Screening crystals of space group P-4m2 for a target minimum direct gap

Here the candidates are 14 crystals of space group P-4m2, and the target is a minimum direct gap of 2.03 eV within 0.03 eV. We compute it with WC in GPAW 26.7.0 for one crystal at a time.

Previous calculations have already given the formation energy of all candidates, summarised below.

| candidate | formation energy (eV/atom) |
|---|---|
| LiInSe2 | -0.8332 |
| Al3AgAs2Se2 | -0.4978 |
| GaBP2 | -0.1836 |
| GeSnO4 | -1.4715 |
| KInSe2 | -0.7658 |
| Al3GaAs2N2 | -0.4336 |
| CdPbSe2 | -0.3734 |
| Cd2TeSe | -0.4564 |
| Al3GaSb2As2 | -0.2665 |
| Al3GaAs2P2 | -0.4669 |
| SiGe3 | 0.0150 |
| Sc3AgAs2Se2 | -0.8820 |
| ZnCdSe2 | -0.6061 |
| HfSnO4 | -2.5619 |

Previous results for crystals of space group P-4m2 indicate that the minimum direct gap is mostly smaller when the formation energy is higher. That helps us choose among the candidates.

The first candidate is Al3GaSb2As2, and its minimum direct gap comes out as 0.77 eV. With the value too low, the next choice is HfSnO4, which has a lower formation energy of -2.5619 eV/atom and gives 2.03 eV. That makes it the crystal we set out to find.